Search over biaxial strain in the (0001) plane for the mean nearest-neighbour distance of InN (wurtzite)

At which biaxial strain in the (0001) plane does the mean nearest-neighbour distance of InN (wurtzite) reach 2.145 Å, within 0.003 Å? Calculations with PET-MAD-S 1.6 in UPET answer this. The available settings are limited to -3, -1.5, 0, +1.5 and +3 %.

The run at 0 % comes first and gives 2.159 Å.

It is known that stretching a crystal usually moves its atoms apart. The value so far being too high, -3 % was chosen next and gave 2.130 Å.

By a straight line through the two latest values, the target lies at about -1.4 %. At -1.5 %, the nearest setting, the result is 2.144 Å.

The target of 2.145 Å is met within the tolerance, and the search is complete.

The complete sequence of runs is given in the following table.

```
strain (%)  mean nearest-neighbour distance (Å)
0                                         2.159
-3                                        2.130
-1.5                                      2.144
```